Which of 15 crystals of two elements has a Debye temperature of 182.29 K, within 20.00 K? The Debye temperature is calculated for one candidate at a time with MACE-MPA-0 in MACE.

Earlier calculations give the mean nearest-neighbour distance of every candidate, as set out in the following table.

| candidate | mean nearest-neighbour distance (Å) |
|---|---|
| PtBi2 (I4/mmm) | 2.9952 |
| Ga3Ru5 (Cmmm) | 2.6213 |
| Ge11Sn (P3m1) | 2.4870 |
| Mg2Pt (antifluorite) | 2.7087 |
| WN (WC type) | 2.1677 |
| Mn3Co5 (P3m1) | 2.4266 |
| CoCu3 (Cmcm) | 2.4708 |
| NiSn2 (P-3m1) | 2.6214 |
| ZrAl3 (Cu3Au type) | 2.8945 |
| TaC (WC type) | 2.2754 |
| Ge5Sn3 (P-43m) | 2.5612 |
| CdO (rock salt) | 2.3867 |
| AlAs (Pa-3) | 2.4525 |
| ThRh (Cmcm) | 2.8989 |
| BP (zinc blende) | 1.9609 |

For crystals of two elements, earlier calculations indicate that the Debye temperature is mostly lower where the mean nearest-neighbour distance is larger. The selection of candidates follows this trend.

For CdO, the first candidate, the Debye temperature comes out at 324.90 K.

The result exceeds the target. The next candidate is therefore Ga3Ru5, whose mean nearest-neighbour distance is larger at 2.6213 Å, and it yields 376.26 K.

The value for Ga3Ru5 departs from the target rather than approaching it, so the mean nearest-neighbour distance is only a partial guide. With the result above the target, ThRh follows, having a mean nearest-neighbour distance of 2.8989 Å, which is larger. Its result is 184.01 K.

As the value meets the target of 182.29 K within the tolerance, the search ends with this crystal.